**Searching crystals that contain cadmium for a chosen band gap**

This example shows how to search 16 crystals that contain cadmium for a band gap of 0.913 eV, to within 0.100 eV, by calculating the band gap of one candidate at a time with LDA in ABINIT. Before we begin, it helps to look at the volume per atom of each candidate, known from earlier calculations.

| candidate | volume per atom (Å³) |
|---|---|
| LiCdBi (half-Heusler) | 25.1 |
| CdPb2SeS2 (P-3m1) | 23.7 |
| CdSe (zinc blende) | 27.1 |
| MgCdSe2 (R3m) | 26.2 |
| KCdSb (P4/nmm) | 29.5 |
| Zn3CdSe4 (P-43m) | 22.9 |
| Al2CdS4 (I-4) | 21.3 |
| ZnCdSe2 (R3m) | 24.3 |
| Ga2CdS4 (I-4) | 21.3 |
| KCdP (P4/nmm) | 23.8 |
| LiCdN (half-Heusler) | 11.9 |
| ZrTiCd2S2O4 (I4mm) | 15.3 |
| CdGeO3 (R-3) | 11.0 |
| CaCdSi2O6 (C2/c) | 11.6 |
| Ba2CdWO6 (Fm-3m) | 14.0 |
| Cd2HgS3 (P3m1) | 24.1 |

A helpful pattern from earlier results on crystals that contain cadmium is that a larger volume per atom usually comes with a smaller band gap. We follow it when choosing.

Our first calculation is for Cd2HgS3, and it gives 0.261 eV. Since the value is too low, we look for a smaller volume per atom. Ga2CdS4 has 21.3 Å³, and its result is 2.154 eV. A linear estimate from the last two results suggests a volume per atom of about 23.1 Å³. Among those left, Zn3CdSe4 is nearest at 22.9 Å³. Its result is 0.967 eV. That falls within the tolerance, so the search among the crystals is complete.